For ScInN2 (P3m1), find the biaxial strain in the (0001) plane that gives a volume per atom of 15.620 Å³, to within 0.020 Å³. You compute each setting with PBE in SIESTA 5.4.2. For this task, you pick your runs from -1.5, -0.75, 0, +0.75 and +1.5 % and from nothing else.

At 0 %, the first calculation yields 15.440 Å³. The current value is too low. From physics we know that stretching a crystal usually gives it more volume, so +0.75 % is the sensible next choice. It yields 15.537 Å³. From a linear estimate, the target lies at about +1.39 %. You run the nearest setting, +1.5 %, which gives 15.616 Å³. This lies within the tolerance, so the search stops.

Here are all the runs so far, listed in the order in which they were done.

```
strain (%)  volume per atom (Å³)
0                         15.440
0.75                      15.537
1.5                       15.616
```